The target was a lattice parameter a of 8.02 Å, within 0.01 Å, for ZnAl2O4 (spinel), to be reached by choosing the pressure. The calculations were done with PBEsol in Quantum ESPRESSO. The calculations could be set up only at the following settings: 0, 3, 6 and 12 GPa.

The search began at 3 GPa, which gave 8.06 Å. The last value was too high. The next setting, 12 GPa, was taken from the side indicated by the fact that pressure usually shortens the lattice parameters, and the run gave 7.96 Å. From the last two runs, a linear estimate placed the target near 6.6 GPa. The closest setting that could be used was 6 GPa, where the value was 8.02 Å. The result matched the target of 8.02 Å within the tolerance, and no further runs were made.

Every run mentioned above appears in the table below, in the order it was made.

| pressure (GPa) | a (Å) |
|---|---|
| 3 | 8.06 |
| 12 | 7.96 |
| 6 | 8.02 |